The lattice parameter a of CoNi2RuSi8 (R-3m) was to be brought to 3.765 Å, within 0.004 Å, by choice of the pressure. The runs used PBEsol in the unnamed code. Only the settings 0, 3, 6, 9 and 12 GPa were available for the runs.

A first run at 0 GPa gave 3.810 Å. The result up to this point was too high, and pressure usually shortens the lattice parameters. The search therefore went on with 6 GPa, which gave 3.767 Å. With this the target was reached within the tolerance. The search took two runs in total.